Selecting from crystals that contain indium by mean nearest-neighbour distance

Which of 13 crystals that contain indium has a mean nearest-neighbour distance of 2.484 Å, within 0.030 Å? We calculate the mean nearest-neighbour distance for one candidate at a time, with PBE+D3 in SIESTA 5.4.2.

Each candidate comes with a known mean atomic mass, listed below.

```
candidate,mean atomic mass (u)
In2Ag3BiO6 (C2/m),71.52
GaInP2 (Cm),61.62
InTe (P6_3/mmc),121.21
AlIn2N3 (I-4m2),49.77
InP (zinc blende),72.90
Ga4In2Sb4AsP (P3m1),91.79
In4SbP3 (P-43m),84.25
GaInN2 (P3m1),53.14
In4SbAs3 (P-43m),100.73
Ga2In2Se3S (Cm),79.76
AlGaIn2N4 (Cm),47.80
InCuO2 (R-3m),52.59
Ga2In3AsP4 (R3m),68.27
```

Earlier results for crystals that contain indium show that those with a higher mean atomic mass mostly have a larger mean nearest-neighbour distance. We use this to guide the choice.

In4SbP3 goes first. It gives 2.629 Å.

We need a lower value, so we move to a lower mean atomic mass. InP has 72.90 u and gives 2.573 Å.

A straight line through the two latest results points to a mean atomic mass near 54.86 u. The remaining candidate closest to this is GaInN2 (53.14 u). The calculation yields 2.019 Å.

A straight line through the last two results puts the target at a mean atomic mass of about 69.73 u. Ga2In3AsP4 comes nearest among those left, with 68.27 u. It gives 2.472 Å.

This is within the tolerance of the target, and the search stops after four runs.